This search goes through 9 crystals that contain gallium one at a time, calculating the minimum direct gap with HSE06+D3(BJ)-ATM in the unnamed plane-wave code, until one reaches 3.950 eV within 0.100 eV. The crystal structures had been relaxed beforehand with PBEsol.

For guidance, the known mean atomic mass of each candidate:

| candidate | mean atomic mass (u) |
|---|---|
| MgScGaSnN4 (Pm) | 39 |
| ScAl3Ga2N6 (Cm) | 29 |
| Ga2InSb3 (I-4m2) | 103 |
| Ga2O3 (Pbcn) | 37 |
| AlGa2In3P6 (C222) | 58 |
| AlGaCu2O4 (P-3m1) | 36 |
| Y3Sc4GaN8 (Pmmm) | 39 |
| GaIn3P4 (R3m) | 67 |
| Al3Ga2InN6 (Cm) | 35 |

For crystals that contain gallium, earlier data show a smaller minimum direct gap mostly accompanying a higher mean atomic mass. That trend informs which candidate comes next.

1. A first run on ScAl3Ga2N6 returns a minimum direct gap of 4.382 eV.
2. Since that is too high, AlGaCu2O4 is run next for its higher mean atomic mass (36 u). It gives 3.898 eV.

That is the one. Two runs in all.